At what biaxial strain in the (100) plane does GaIn7Sb2As6 (Pm) reach a volume per atom of 31.2 Å³, to within 0.1 Å³? Calculations with PET-OMat-S in UPET can settle this. For this one, runs can be done at -0.8, 0, +0.8 and +1.6 % and nowhere in between.

At +0.8 % the result is 30.8 Å³. The value so far is too low. Since stretching a crystal usually gives it more volume, the next setting to try is +1.6 %, and that gives 31.2 Å³. The result is within the tolerance around the target, which ends the search after two runs.